Among 12 crystals that contain antimony, we want one whose longitudinal speed of sound is 8.77 km/s, within 0.10 km/s. The longitudinal speed of sound comes from SevenNet-l3i5 calculations in SevenNet, one crystal at a time. For every candidate, the mean atomic mass is known in advance. Here it is.

```
candidate,mean atomic mass (u)
Ga2In2SbP3 (Cm),73
Al4SbP3 (Amm2),40
B4SbP3 (Amm2),32
Li6SbAsO8 (P2),23
In4SbP3 (Amm2),84
Ga4SbP3 (Amm2),62
SrCa2Sb2 (P-3m1),82
NaSbO2 (R-3m),44
InPtRuSb (Cm),133
TiCuSb (P6_3/mmc),78
GaTlSb2 (P-4m2),129
GaAlSb2 (Pmc2_1),85
```

For crystals that contain antimony, earlier results show that a higher mean atomic mass mostly goes with a lower longitudinal speed of sound. We use this to pick the next candidate. First we calculate Ga2In2SbP3. Its longitudinal speed of sound is 4.53 km/s. The result is too low, so we go to a lower mean atomic mass. The next candidate is B4SbP3 (mean atomic mass 32 u). We get 8.75 km/s. This value is close enough to 8.77 km/s. We have found our crystal.